Calculations with PET-MAD-S 1.6 in UPET were used to find the biaxial strain in the (001) plane at which ZrO2 (P2_1/c) has a strain normal to the plane of 2.3 %, within 0.3 %. Only the settings -3, -1.5, +1.5 and +3 % can be computed.

We started at -3 % and obtained 3.1 %. So far the result is too high. It is known that a crystal that is stretched in a plane usually gets thinner across it. The search therefore moves to -1.5 %. There the value is 1.6 %. No available setting meets the tolerance. The results for -3 % and -1.5 %, two adjacent settings, lie on either side of 2.3 %. The better of these is -1.5 %, giving 1.6 %. Interpolating linearly between them, the target would be reached at about -2.2 %.